# Which biaxial strain in the (111) plane gives LuAu (CsCl type) the wanted density

To find the biaxial strain in the (111) plane at which the density of LuAu (CsCl type) is 14.73 g/cm³, within 0.02 g/cm³, I ran a series of calculations with r2SCAN in GPAW. Bear in mind that the calculations can be set up at -3, -2, -1 and 0 % and at no other settings.

The first setting was 0 %, with a result of 14.34 g/cm³. Since the value was too low and stretching a crystal usually lowers its density, the sensible next step was −2 %. It gave 14.62 g/cm³. A straight line through the last two runs reaches the target at about −2.8 %, and the nearest setting available is −3 %, which gave 14.73 g/cm³. Since this lies within the tolerance, the search was complete after three runs.